The question is which of 8 indium-doped crystals reaches a substitution energy of -0.73 eV within 0.10 eV. Each candidate gets its own PBE calculation in the unnamed code.

Earlier calculations give the following change in volume per atom for the candidates:

| candidate | crystal structure | defect | change in volume (%) |
|---|---|---|---|
| Ge3Sn | R3m | In-doped, cell of 28 atoms | 1.6 |
| TiMoN2 | P6_3/mmc | In-doped, cell of 32 atoms | 1.9 |
| MgZn3Cd2O6 | Cm | In-doped, cell of 36 atoms | 0.3 |
| Si3Ge4Sn2C | Imm2 | In-doped, cell of 30 atoms | 1.9 |
| Ga6Sb2AsP3 | C2 | In-doped, cell of 36 atoms | 1.2 |
| VMnB2O6 | R-3 | In-doped, cell of 40 atoms | 2.1 |
| AlGa3P4 | Amm2 | In-doped, cell of 32 atoms | 1.5 |
| SiGe3O8 | P2/m | In-doped, cell of 48 atoms | 3.7 |

Among indium-doped crystals, a larger change in volume per atom has mostly gone with a higher substitution energy in earlier results, so I let that guide which candidate to try.

For In-doped AlGa3P4, the first candidate, I get 0.54 eV. To bring the value down I go to a smaller change in volume per atom: In-doped Ga6Sb2AsP3 at 1.2 % gives 0.40 eV. Too high, so I move to a smaller change in volume per atom and pick In-doped MgZn3Cd2O6 (0.3 %). The result is -0.71 eV. I stopped here, since this crystal fits the target of -0.73 eV.